Our question is simple to state: what strain along [001] under uniaxial stress brings the minimum direct gap of ZnAl2Se4 (I-4) to 2.79 eV, to within 0.01 eV? Calculations with r2SCAN in the unnamed code will tell us. Runs are available at -3, -2, -1 and 0 % and at no other settings.

We start at 0 % and get 2.87 eV. The value from the first run, made at the end of the range, is too high. The remaining settings all lie on one side, so -2 % comes next. It yields 2.83 eV. We moved in the right direction, just not far enough. At -3 % we get 2.79 eV. This result is close enough to the target, so the search stops after three runs.